Here the biaxial strain in the (001) plane is varied until the mean nearest-neighbour distance of SiGe (Pmm2) lies within 0.002 Å of 2.421 Å. Every run uses r2SCAN and the program GPAW. The settings at which a run can be made are -1.5, 0, +1.5 and +3 %, and none besides.

The opening run is made at +1.5 %, and it returns 2.404 Å. Our value is too low at this stage. Since stretching a crystal usually moves its atoms apart, the next setting to try is +3 %, and it gives 2.420 Å. This meets the target of 2.421 Å within the tolerance, and the search ends after two runs.